This search looked for the strain along [110] under uniaxial stress at which LaOF (P4/nmm) had a volume per atom of 15.40 Å³, within 0.01 Å³. All runs used PBEsol in VASP 6.6.1. Runs were limited to -3.6, -2.4, -1.2 and 0 %, and the answer was sought among these settings only.

The first run, at 0 %, gave 15.68 Å³. So far the value had been too high. It is established that stretching a crystal usually gives it more volume, so −1.2 % was chosen for the next run, and it gave 15.59 Å³. Drawing a straight line through the last two results gave about −3.7 % for the target. The run at −3.6 %, the nearest possible setting, gave 15.40 Å³. This was close enough to the target, and we stopped the search at that point.